Picking one crystal from crystals that contain copper by its bulk modulus

Goal: find which of 11 crystals that contain copper has a bulk modulus of 111.65 GPa, within 3.00 GPa. The bulk modulus is calculated for one candidate at a time with r2SCAN in GPAW. Known formation energy of the candidates, taken from earlier calculations:

| candidate | structure | formation energy (eV/atom) |
|---|---|---|
| Cu2HgBr4 | I-42m | -0.55 |
| Cu3Pt2 | P-3m1 | 0.09 |
| AlCdCuHgSe4 | I-4 | -0.64 |
| TlCuTe2 | P-4m2 | -0.19 |
| Al4Cu2AsPSe4 | C222 | -0.72 |
| MgCuSn | half-Heusler | -0.19 |
| In2Cu2SeS3 | C2 | -0.63 |
| Al2Cu | I4/mcm | -0.16 |
| Mg2AlCuTe4 | I-42m | -0.72 |
| CuSe | zinc blende | -0.19 |
| Cu2Ge | antifluorite | 0.15 |

For crystals that contain copper, earlier calculations found a higher bulk modulus mostly where the formation energy is higher. The next candidate is picked on that basis.

1. A first calculation for Cu2HgBr4 gives 19.43 GPa.
2. Since the value is too low, Cu2Ge is tried next for its higher formation energy of 0.15 eV/atom. It gives 112.86 GPa.

That matches the target of 111.65 GPa within the tolerance. Search done after two runs.